### Which thickness of a film with (110) faces brings AlAs (zinc blende) to the target mean nearest-neighbour distance?

This part looks for the thickness of a film with (110) faces that gives AlAs (zinc blende) a mean nearest-neighbour distance of 2.4122 Å, within 0.0030 Å. All runs use PBE in VASP. The settings we can compute are limited to 4.1, 10.1, 16.2 and 22.3 Å.

The first run, at 16.2 Å, gives 2.4679 Å. Too high so far. Since one run gives no direction, we add a run at 4.1 Å and get 2.4136 Å. We have our answer: 4.1 Å, with a result of 2.4136 Å. That took two runs.